The biaxial strain in the (001) plane at which VCo2MoSi2 (Pmn2_1) reaches a target mean nearest-neighbour distance

This section searches for the biaxial strain in the (001) plane that brings the mean nearest-neighbour distance of VCo2MoSi2 (Pmn2_1) to 2.3067 Å, within 0.0010 Å. All runs use PET-MAD-S 1.6 in UPET. For this question, the available settings are -1.5, -0.75, 0, +0.75 and +1.5 %, and we cannot compute any values in between.

We begin with a run at 0 %, which gives 2.3230 Å. The current value is too high, and stretching a crystal usually moves its atoms apart. The next setting is therefore -1.5 %. It returns 2.3069 Å. This lies within the tolerance of the target, so the search ends after two runs.